Finding the pressure that gives C (Fmmm) the density we want

We want the pressure at which the density of C (Fmmm) reaches 2.30 g/cm³, within 0.01 g/cm³, and we find it with r2SCAN+rVV10 calculations in the unnamed code. Here the calculations cover -1, 0, 0.3, 0.7, 1.5, 3, 5, 7.5 and 10 GPa and no other settings.

Running first at 0.3 GPa, we get 2.28 g/cm³. Right now we are too low. Here the physics helps: pressure raises the density. That points us to 1.5 GPa, which gives 2.34 g/cm³. Fitting a straight line to the last two results, we land at roughly 0.70 GPa. The closest setting is 0.7 GPa, and there we get 2.30 g/cm³. Close enough: the result sits within the tolerance, so the search ends here.